# Ga4PN3 (P-43m): setting the lattice parameter a by changing the pressure

For Ga4PN3 (P-43m), the pressure is changed until the lattice parameter a is 4.746 Å, within 0.007 Å. All runs are done with PBE in Quantum ESPRESSO. Only the values 0, 5, 10 and 15 GPa can be sampled in the calculations.

The first run, at 15 GPa, gives 4.658 Å. The last value was too low. It is known that pressure usually shortens the lattice parameters. This points to 10 GPa as the next setting. The run gave 4.700 Å. A straight line through the last two runs reaches the target at about 4.5 GPa. The nearest available setting is 5 GPa, which gives 4.748 Å. The result is within the tolerance, so the search stops. In total we made three runs.